To identify which of 11 films with (0001) faces has a surface energy of 0.498 J/m² within 0.040 J/m², we calculate the candidates one at a time with PBE in GPAW 26.7.0.

The following table gives the mean nearest-neighbour distance of each candidate as obtained in earlier calculations.

<table>
<tr><th>candidate</th><th>crystal structure</th><th>film</th><th>mean nearest-neighbour distance (Å)</th></tr>
<tr><td>Pd(0001)</td><td>hcp</td><td>6.8 Å</td><td>2.77</td></tr>
<tr><td>Ag(0001)</td><td>P6_3/mmc</td><td>7.2 Å</td><td>2.92</td></tr>
<tr><td>Li(0001)</td><td>hcp</td><td>7.6 Å</td><td>2.99</td></tr>
<tr><td>Cd(0001)</td><td>hcp</td><td>10.6 Å</td><td>3.02</td></tr>
<tr><td>Na3P(0001)</td><td>P6_3/mmc</td><td>17.7 Å</td><td>2.90</td></tr>
<tr><td>Pt2Si3(0001)</td><td>P6_3/mmc</td><td>6.1 Å</td><td>2.43</td></tr>
<tr><td>LiAg2(0001)</td><td>P-3m1</td><td>6.8 Å</td><td>2.74</td></tr>
<tr><td>CuS(0001)</td><td>P6_3/mmc</td><td>13.7 Å</td><td>2.23</td></tr>
<tr><td>Te(0001)</td><td>P3_121</td><td>13.9 Å</td><td>2.81</td></tr>
<tr><td>Al3Pt2(0001)</td><td>P-3m1</td><td>5.2 Å</td><td>2.57</td></tr>
<tr><td>Rb3Bi(0001)</td><td>P6_3/mmc</td><td>11.6 Å</td><td>3.84</td></tr>
</table>

In earlier results for films with (0001) faces, the surface energy is mostly lower where the mean nearest-neighbour distance is larger. This guides which candidate we examine next.

For Ag(0001), the first candidate, we obtain a surface energy of 0.718 J/m².

Being above the target, this points to a crystal with a larger mean nearest-neighbour distance, and Li(0001), at 2.99 Å, yields 0.519 J/m².

The calculation for Li(0001) gives 0.519 J/m², which meets the target.